We sought, among 11 films with (11-20) faces, one with a surface energy of 1.309 J/m², within 0.040 J/m². The surface energy was calculated for one candidate at a time, using EAM in LAMMPS. For each candidate, the table below lists the mean nearest-neighbour distance from earlier calculations.

<table>
<tr><th>candidate</th><th>crystal structure</th><th>film</th><th>mean nearest-neighbour distance (Å)</th></tr>
<tr><td>TaWMo(11-20)</td><td>P3m1</td><td>11.3 Å</td><td>2.73</td></tr>
<tr><td>AlNiCu2(11-20)</td><td>P3m1</td><td>6.7 Å</td><td>2.52</td></tr>
<tr><td>TiAl(11-20)</td><td>WC type</td><td>8.6 Å</td><td>2.77</td></tr>
<tr><td>AgAu(11-20)</td><td>WC type</td><td>5.7 Å</td><td>2.73</td></tr>
<tr><td>Cu2Au(11-20)</td><td>CdI2 type</td><td>4.1 Å</td><td>2.50</td></tr>
<tr><td>Ag3Au(11-20)</td><td>R-3m</td><td>7.2 Å</td><td>2.78</td></tr>
<tr><td>FeCo2Ni4(11-20)</td><td>R-3m</td><td>4.9 Å</td><td>2.46</td></tr>
<tr><td>Al5Ni2(11-20)</td><td>R-3m</td><td>5.7 Å</td><td>2.51</td></tr>
<tr><td>ZrAl(11-20)</td><td>WC type</td><td>9.2 Å</td><td>2.99</td></tr>
<tr><td>Ag6Au(11-20)</td><td>R-3</td><td>11.4 Å</td><td>2.80</td></tr>
<tr><td>Al3Ni(11-20)</td><td>R-3m</td><td>8.5 Å</td><td>2.54</td></tr>
</table>

Earlier results for films with (11-20) faces show that those with a larger mean nearest-neighbour distance mostly have a lower surface energy, and this trend guided the choice of candidates.

For Al5Ni2(11-20), the first candidate, the calculated surface energy is 1.367 J/m².

Being too high, the value calls for a larger mean nearest-neighbour distance. For Al3Ni(11-20), with 2.54 Å, the result is 1.283 J/m².

No other candidates were needed, because this crystal meets the target of 1.309 J/m² within the tolerance.